This search covers 12 crystals of space group P1. The goal is an effective electron mass of 0.91 mₑ, within 0.03 mₑ. Each candidate is calculated in turn with PBEsol in SIESTA. The crystal structures were relaxed with r2SCAN before these calculations. For reference, the table gives the band gap of all candidates. The numbers are from earlier calculations.

\begin{tabular}{lr}
\hline
candidate & band gap (eV) \\
\hline
Si6Ge3Sn3N16 & 2.7 \\
Zn2Si2SbAsP2 & 0.8 \\
Li4Al3GaO8 & 4.5 \\
Si3CO8 & 6.3 \\
Cs4Te3Se3 & 0.7 \\
Li4AlGa3O8 & 3.7 \\
Mg4Ga2Ag2Se3S5 & 1.9 \\
Zn2Ge2SbAsP2 & 0.5 \\
Zn3Cd3Te4SeS & 0.4 \\
Sc3Al2InN6 & 1.3 \\
Si3GeO8 & 5.2 \\
Hf3Si6Ge3N16 & 2.9 \\
\hline
\end{tabular}

Earlier results for crystals of space group P1 show a trend. Those with a larger band gap mostly have a larger effective electron mass. This trend guides the choice of candidates. For Li4Al3GaO8, the first candidate, the effective electron mass is 0.46 mₑ. This lies below the target. Next is Si3CO8, whose band gap is larger, at 6.3 eV. Its result is 0.90 mₑ. This crystal meets the target. No further candidates were checked.